# Share of Ge replaced by C needed to reach a target mean nearest-neighbour distance in Si3Ge5 (P3m1)

We look for the share of Ge replaced by C at which the mean nearest-neighbour distance of Si3Ge5 (P3m1) equals 2.261 Å, allowing a tolerance of 0.030 Å. The answer comes from calculations with rev-vdW-DF2 in CP2K. The runs were limited to 0, 20, 60, 80 and 100 %, and any answer has to be chosen from among these settings.

Run one is made at 80 %. It gives 1.838 Å. Since the result is too low and a single run gives no direction, the next calculation is at 20 %. The result is 2.274 Å. This meets the target within the tolerance, and the search stops after two runs. For reference, interpolating between the runs gives about 21.8 % as the setting for exactly 2.261 Å.